Here we search for one setting. What biaxial strain in the (001) plane brings the band gap of SiGe (Pmna) to 0.79 eV? We accept any result within 0.02 eV. The runs use PySCF 2.15.1 with HSE06. Before these calculations, each structure was relaxed with r2SCAN. The available settings are -3, -2, -1 and 0 %. No values in between can be computed here.

The first run is at 0 %. It gives 1.03 eV. We started at the extreme setting. The value was too high. So we can only move in one direction, and −2 % comes next. It gives 0.79 eV. This is close enough to the target of 0.79 eV. We stop here.